To determine at which pressure the volume per atom of Sr2MgCu2Bi2O8 (I4/mmm) comes to 13.73 Å³ (within 0.04 Å³), we performed a series of PBE+D3 calculations with CP2K. Runs can be carried out only at 0, 1.5, 3, 4.5 and 6 GPa, with no intermediate settings.

The search starts at 0 GPa with a result of 14.21 Å³.

With the current value too high, the choice of the next setting follows from the fact that pressure lowers the volume per atom. Accordingly, 3 GPa is calculated next and yields 13.75 Å³. The value is within the tolerance, which ends the search.